**Which of the films that contain aluminium has the band gap we are after?**

Which of 9 films that contain aluminium has a band gap of 3.62 eV, within 0.10 eV? We calculate the band gap with PBEsol in VASP 6.6.1, one candidate at a time.

From earlier calculations we already know the mean nearest-neighbour distance of every candidate. Here they are:

```
candidate         crystal structure                    film  mean nearest-neighbour distance (Å)
AlGaAu(001)                       –  9 Å, Ga at the surface                                2.736
YSc2AlInN5(010)                Imm2                   6.9 Å                                2.179
AlPO4(100)                      I-4                  10.1 Å                                1.577
AlTlAsP(11-20)                 P3m1                   6.2 Å                                2.445
AlRh3(0001)                P6_3/mmc                   8.6 Å                                2.605
AlIn2Sb2As(010)                Imm2                  13.3 Å                                2.626
AlCu4(10-11)                   R-3m                   9.0 Å                                2.461
YAlN2(11-20)                   P3m1                   3.5 Å                                1.890
ScAl2InO6(10-10)              P-3m1                  11.2 Å                                1.899
```

We pick candidates with one trend in mind. In earlier results for films that contain aluminium, a larger mean nearest-neighbour distance mostly came with a smaller band gap.

For AlGaAu(001), our first candidate, the calculation gives 0.00 eV. We need a higher result, which points to a smaller mean nearest-neighbour distance. YAlN2(11-20), with 1.890 Å, gives 1.82 eV. Too low. Next is AlPO4(100), whose mean nearest-neighbour distance is smaller, at 1.577 Å. Its result is 3.90 eV. The search ends here without a hit. The rule that guided it, combined with what we computed, points to a mean nearest-neighbour distance somewhere from 1.577 Å to 1.890 Å. There is no untried candidate in that interval, so we stop. For the record, the closest result was the one for AlPO4(100), at 3.90 eV.